In this example we wanted to know at which pressure the longitudinal speed of sound of Re (hcp) reached 5.564 km/s, within 0.008 km/s. We answered this with PBEsol calculations in VASP. We restricted ourselves to 0, 2, 4 and 8 GPa, because no calculations could be carried out at any other setting.

As a starting point we chose 0 GPa. The result was 5.520 km/s. We had started at one end of the range, and the result there was already too low. Because no setting lay further out on that side, the search could only continue in the other direction. The next run used 2 GPa and returned 5.561 km/s. That result fell within the tolerance of the target, and we ended the search after two runs.